**Finding the biaxial strain in the (001) plane that gives GaAs (zinc blende) a chosen mean nearest-neighbour distance**

The aim here is a mean nearest-neighbour distance of 2.448 Å for GaAs (zinc blende), to within 0.003 Å, by adjusting the biaxial strain in the (001) plane. Each trial is a calculation with PBEsol in Quantum ESPRESSO 7.5. It helps to keep in mind that the calculations cover just -4.5, -3, -1.5 and 0 %, and nothing beyond these settings.

We begin at −4.5 %, which gives 2.414 Å. It is known that stretching a crystal usually moves its atoms apart. Because the result obtained so far is too low, the next run uses −3 %, and it yields 2.426 Å. Drawing a straight line through the two most recent results points to about −0.3 %. We take the closest setting, 0 %, and get 2.453 Å. The target lies between the results at −3 % and 0 %, so the next run is at −1.5 %, between the two. It gives 2.439 Å. The target of 2.448 Å falls in the gap between two neighbouring settings, −1.5 % and 0 %. Both results stay outside the tolerance, so no setting qualifies. The best available is 0 %, giving 2.453 Å, while a straight-line estimate between the two points to about −0.5 %.